At which strain along [010] under uniaxial stress does the volume per atom of Ga2Se3 (Cc) reach 25.426 Å³, within 0.010 Å³? Calculations with HSE06 in VASP can answer this. Runs were possible at a fixed set of settings only. These were -0.5, 0, +0.5 and +1 %.

A first calculation at 0 % gives 25.346 Å³. It is known that stretching a crystal usually gives it more volume. With the value too low, the search turns to +0.5 %. The result there is 25.428 Å³. The target is reached, and the search ends after two runs.